For ZrN (rock salt), we searched for the pressure at which the density equals 7.658 g/cm³ to within 0.010 g/cm³, using PBEsol as implemented in GPAW 26.7.0. Only the settings 0, 2, 4, 6 and 8 GPa are accessible in these calculations.

Starting at 0 GPa, we obtain 7.450 g/cm³. Our value is too low. We know that pressure raises the density, so the next setting to try is 4 GPa, and it yields 7.557 g/cm³. The linear estimate based on the last two runs is about 7.8 GPa. At 8 GPa, the nearest setting available, the result is 7.660 g/cm³. This is within the tolerance of the target, and the search ends here.

Each run mentioned in the text appears in the table below, arranged in the order of calculation.

```
pressure (GPa)	density (g/cm³)
0	7.450
4	7.557
8	7.660
```